The exercise asked at which number of layers the effective hole mass of MoS2 (R3m) reached 0.680 mₑ, within 0.020 mₑ. Calculations with non-SCC DFTB+LJ in DFTB+ were used to answer it. Before these calculations, the crystal structures had been relaxed with PBE+D3(BJ). The available settings were 1, 2, 3 and 5 layers, and no calculations were made between or beyond them.

A first run was made at 5 layers. It gave 0.574 mₑ. With the first run at the end of the available range and its result too low, every remaining candidate lay on one side. We took 3 layers next and obtained 0.610 mₑ. Since the last step had not gone far enough, we continued to 1 layer, which gave 0.906 mₑ. The runs at 1 layer and 3 layers fell on either side of the target. A run at 2 layers, between them, gave 0.674 mₑ. With the result inside the tolerance around the target of 0.680 mₑ, the search finished after four runs.

The table below lists every run described above, in the order in which it was carried out.

```
layers  hole mass (mₑ)
5                0.574
3                0.610
1                0.906
2                0.674
```